The task is to find the strain along [100] under uniaxial stress at which MnCoF4 (Cmmm) has a density of states at the Fermi level of 0.33 states/eV per atom, within 0.01 states/eV per atom. Calculations with PBEsol, run in GPAW 26.7.0, provide the answer. The available runs cover -1.6, -0.8, 0, +0.8 and +1.6 % and nothing in between.

Starting from 0 %, the calculation gives 0.36 states/eV per atom.

To see which way the value moves after a first result that is too high, we add a run at −1.6 % and obtain 0.42 states/eV per atom.

A straight line through the last two runs reaches the target at about +0.80 %. The nearest available setting is +0.8 %, which gives 0.33 states/eV per atom.

With the target reached within the tolerance, no further runs are needed. In total the search took three runs.